Which of 13 crystals that contain iodine has a maximum zone-centre phonon frequency without LO shift of 384.17 cm⁻¹, within 10.00 cm⁻¹? To find out, we calculate the maximum zone-centre phonon frequency without LO shift for one candidate after another with PET-MAD-S 1.6 in UPET.

For each candidate, the volume per atom is known from earlier work, and the table below summarises it.

```json
[
  {"candidate": "ScBi2S4I", "structure": "P4/mmm", "volume per atom (Å³)": 33.3},
  {"candidate": "ScV2IN2", "structure": "P-6m2", "volume per atom (Å³)": 14.1},
  {"candidate": "Li4PbSe2I2", "structure": "P4/mmm", "volume per atom (Å³)": 27.8},
  {"candidate": "CaIF", "structure": "P4/nmm", "volume per atom (Å³)": 24.2},
  {"candidate": "Zn2IBr3", "structure": "P-6m2", "volume per atom (Å³)": 30.2},
  {"candidate": "CsRbSnI5F", "structure": "Imm2", "volume per atom (Å³)": 42.6},
  {"candidate": "Ge4Sb2IBr", "structure": "Cm", "volume per atom (Å³)": 27.9},
  {"candidate": "NaSnIBr2", "structure": "P4/mmm", "volume per atom (Å³)": 41.0},
  {"candidate": "Zn2As3I", "structure": "C2/c", "volume per atom (Å³)": 23.7},
  {"candidate": "NaAsIN", "structure": "R3m", "volume per atom (Å³)": 19.8},
  {"candidate": "CsSbI4", "structure": "Cmmm", "volume per atom (Å³)": 54.9},
  {"candidate": "BaIBr", "structure": "half-Heusler", "volume per atom (Å³)": 43.2},
  {"candidate": "MgZnI4", "structure": "I4_1/amd", "volume per atom (Å³)": 34.1}
]
```

Earlier results for crystals that contain iodine show that those with a larger volume per atom mostly have a lower maximum zone-centre phonon frequency without LO shift, and this guides which candidate to try next.

The first candidate is NaSnIBr2, and its maximum zone-centre phonon frequency without LO shift comes out as 77.14 cm⁻¹.

Below target. The next choice is NaAsIN, with a smaller volume per atom of 19.8 Å³. Its result is 385.06 cm⁻¹.

This is the crystal we were looking for, so the search ends here, after two runs.